Point defects in crystals that contain oxygen: a search by defect formation energy

Our task is to find, among 11 point defects in crystals that contain oxygen, a crystal whose defect formation energy is 2.2 eV, within 0.5 eV. We use PET-MAD-S 1.6 in UPET and calculate one candidate after another. Here is the outward shift of the neighbours for each candidate, as found in earlier calculations:

| candidate | crystal structure | defect | mean outward shift of neighbours (Å) |
|---|---|---|---|
| Ti3NbO8 | Cmmm | Ti vacancy (site 1 of 2), cell of 23 atoms | 0.17 |
| GaCuO2 | P6_3/mmc | Ga vacancy, cell of 31 atoms | 0.15 |
| Hf5N5O2 | C2/m | N vacancy (site 2 of 3), cell of 35 atoms | 0.03 |
| LiAg3O2 | Ibam | Li vacancy, cell of 23 atoms | 0.24 |
| Li2IrOsO6 | R-3 | Ir-on-Os antisite, cell of 40 atoms | 0.04 |
| BaTi2PbO6 | P4mm | Ti vacancy, cell of 29 atoms | 0.26 |
| HfO2 | P2_1/c | O vacancy (3-fold site), cell of 23 atoms | −0.02 |
| Ba3TiTa2O9 | P-3m1 | Ti-on-Ta antisite, cell of 45 atoms | 0.02 |
| PbTiO3 | P4mm | Ti vacancy, cell of 29 atoms | 0.26 |
| MgZnO2 | P3m1 | Zn-on-Mg antisite (site 2 of 2), cell of 32 atoms | 0.01 |
| In2CO | P3m1 | In vacancy (next to 3 C and 1 O), cell of 35 atoms | 0.19 |

For point defects in crystals that contain oxygen, a larger outward shift of the neighbours mostly goes with a higher defect formation energy, as earlier results show. That helps us decide which candidate to try.

The first candidate is the Ga vacancy in GaCuO2, which gives 7.6 eV. To bring the value down, we go to a crystal with a smaller outward shift of the neighbours: the N vacancy in Hf5N5O2, at 0.03 Å. This gives 4.5 eV. We are above the target, which points to a smaller outward shift of the neighbours. The next candidate is the O vacancy in HfO2, with an outward shift of the neighbours of −0.02 Å, and it gives 1.7 eV. This crystal matches the target of 2.2 eV, so we are done after three runs.